Runs with PBEsol in VASP 6.6.1 were carried out on ScAg (CsCl type) to find the share of Ag replaced by Cu that gives a shear modulus of 33.4 GPa, within 0.5 GPa. Calculations can be carried out only at the following settings: 25, 50, 75 and 100 %.

A first run was made at 100 %, giving 43.1 GPa. As the value from the first run, made at the edge of the available settings, was too high, only settings on one side are left to be considered. The run with 75 % gives 39.7 GPa. Drawing a straight line through the last two results gives about 29 % for the target. At 25 %, the nearest setting available, 33.3 GPa was found. This agrees with the target of 33.4 GPa within the tolerance. The search is therefore completed, after three runs.